## Density of states near the Fermi level of TiCrSiC (R3m) as a function of strain along [0001] under uniaxial stress

Using VASP with r2SCAN, runs for TiCrSiC (R3m) at different values of strain along [0001] under uniaxial stress are made until the density of states near the Fermi level comes within 0.01 states/eV per atom of 0.86 states/eV per atom. Available settings for the runs: -4.5, -3, -1.5 and 0 %, and no others.

Run 1, at 0 %, comes out at 0.91 states/eV per atom.
With the starting run at the edge of the range and its value too high, all remaining candidates lie on one side. Result for -3 %: 0.79 states/eV per atom.
From the last two runs, a linear estimate gives roughly -1.3 %. The closest setting that can be run is -1.5 %, and it yields 0.86 states/eV per atom.
This meets the tolerance. Search finished.